I looked for the share of Ba replaced by Sr that gives Ba3Zr2SnO9 (Cmmm) a band gap of 4.346 eV, allowing 0.010 eV either way. The calculations use r2SCAN in the unnamed code. The available runs cover 0, 33.3, 66.7 and 100 % and nothing in between.

I start at 33.3 % and get 4.236 eV. That is too low, and one run does not tell me which way to go, so I try 0 % next. It gives 4.218 eV. Since the last step took the value away from the target, I go to 66.7 % instead. It gives 4.347 eV. That is within the tolerance, so I ended the search here after three runs.

For reference, here are all the runs from this entry, in the order they were made.

| share replaced (%) | band gap (eV) |
|---|---|
| 33.3 | 4.236 |
| 0 | 4.218 |
| 66.7 | 4.347 |